At what pressure does the volume per atom of GaAlP2 (P3m1) come to 18.7 Å³, within 0.1 Å³? To answer this, we ran calculations with PBEsol in VASP 6.6.1 at a sequence of settings. Only the settings 0, 2, 4 and 8 GPa were available for runs, and no values between them have been computed.

The search opened with a run at 0 GPa, which gave 20.3 Å³.

The value obtained so far was too high, and since pressure lowers the volume per atom, the search moved to 4 GPa, which gave 19.4 Å³.

Drawing a straight line through the two most recent results puts the target near 7.1 GPa. We therefore chose 8 GPa, which is as close as the settings allow, and found 18.7 Å³.

This lies within the tolerance, so the search ended here after three runs.